Picking out one of the crystals that contain gallium by its volume per atom

We're looking among 14 crystals that contain gallium for one with a volume per atom of 12.0 Å³, give or take 0.9 Å³. Each candidate is calculated with MACE-MPA-0 in MACE, one after the other.

For each candidate the mean atomic mass is already available, as listed below.

\begin{tabular}{lr}
\hline
candidate & mean atomic mass (u) \\
\hline
Mn2GaAu (P4/mmm) & 94.1 \\
AlGa6As3P4 (R3m) & 56.7 \\
Al2GaInS6 (Cm) & 43.1 \\
La4Al3GaO12 (R-3) & 44.9 \\
Ga3In2Sb5 (Imm2) & 104.8 \\
LiGaPdCl6 (P-31c) & 44.0 \\
Mg2Al3GaO8 (C2/m) & 23.4 \\
Na2LiGa3Se3S3 (P31m) & 49.6 \\
GaInAsP (I-4m2) & 72.6 \\
GaInSb2 (R3m) & 107.0 \\
NbGaO4 (Cmmm) & 37.8 \\
AlGaIn6P8 (Pm) & 64.6 \\
Al3Ga2InSb6 (Pm) & 88.8 \\
Ba3GaO (Pm-3m) & 99.5 \\
\hline
\end{tabular}

We can lean on what is known for crystals that contain gallium. There, those with a higher mean atomic mass have mostly shown a larger volume per atom, and this guides the choice. For the first run we take AlGa6As3P4 and get 22.0 Å³. The value is above the target, so we move to Mg2Al3GaO8, with its lower mean atomic mass of 23.4 u. It gives 9.8 Å³. If we draw a straight line through the last two points, the target sits at a mean atomic mass near 29.4 u. The closest remaining candidate is NbGaO4, at 37.8 u, which gives 11.4 Å³. This result falls within the tolerance, which makes this crystal the one being looked for.